For Al2GaInO6 (R3), the biaxial strain in the (10-10) plane is to be found at which the volume per atom equals 9.317 Å³ within 0.020 Å³. Runs are made with LDA in CP2K. Runs are limited to the following settings: -3.6, -2.4, -1.2 and 0 %.

Starting at 0 %, the calculation yields 9.598 Å³.

So far the value is too high. It is known that stretching a crystal usually gives it more volume, and the search is therefore moved to -2.4 %, where 9.315 Å³ results.

The tolerance is met, and no further runs are needed. In all, two runs were made.